The question taken up next concerns W4TeSe7 (P3m1): which biaxial strain in the (0001) plane gives it a minimum direct gap of 0.920 eV, to within 0.020 eV? It is settled by calculations with PBE in GPAW. Before these calculations, all structures were relaxed with PBE+D3(BJ). Calculations are available at 0, +1, +2 and +3 % and at no other settings.

The first run, at +1 %, gives 1.056 eV. The value exceeds the target, but one run alone does not reveal which way the setting should change. A second run at +2 % gives 0.930 eV. Here the result agrees with the target of 0.920 eV to within the tolerance, and the search closes after two runs.